Search among 9 crystals that contain titanium for a shear modulus of 135.8 GPa, within 3.0 GPa. Method: PET-MAD-S 1.6 in UPET, one candidate per run.

Previously calculated formation energies of the candidates are as follows.

```
candidate  structure  formation energy (eV/atom)
TiTa3C3          R3m                      -0.795
TiTaSi2         Immm                      -0.382
TiCu4Ru        F-43m                      -0.085
HfTi2MoN4       Pmm2                      -1.568
Ti6CN5         P-3m1                      -1.851
TiWMoC2          R3m                      -0.319
Ti3NbN4       P4/mmm                      -1.774
TiMoN2          Pnnm                      -1.164
TiRu2W        P4/mmm                      -0.333
```

The choice relies on earlier results for crystals that contain titanium: where the formation energy is higher, the shear modulus is mostly lower.

The search begins with TiTaSi2, which gives 73.3 GPa.

That is too low. Next comes a crystal with a lower formation energy: HfTi2MoN4, at -1.568 eV/atom. It gives 190.0 GPa.

From a straight line through the last two points, the target corresponds to a formation energy of about -1.017 eV/atom. TiMoN2, at -1.164 eV/atom, comes nearest among those left and yields 155.4 GPa.

The last two results, joined by a straight line, place the target near a formation energy of -0.935 eV/atom. TiTa3C3, with -0.795 eV/atom, is closest of those left. Result: 136.2 GPa.

This crystal satisfies the search for 135.8 GPa. Total: four runs.